For Ta4WC5 (Immm), I searched for the share of Ta replaced by Hf that gives a density of states near the Fermi level of 0.280 states/eV per atom within 0.007 states/eV per atom, using calculations with PBEsol in GPAW 26.7.0. Runs were possible only at 0, 25, 50, 75 and 100 %, so I had to choose from these values.

I started at 75 % and got 0.293 states/eV per atom.

The first result was too high. To see which direction would bring it down, I also calculated at 100 % and got 0.259 states/eV per atom.

My search ended without a suitable setting. The target of 0.280 states/eV per atom falls between the results of 75 % and 100 %, and since these are neighbours, there is nothing in between to try. The closest result is 0.293 states/eV per atom, for 75 %. Interpolating linearly, I would expect the target at about 85 %.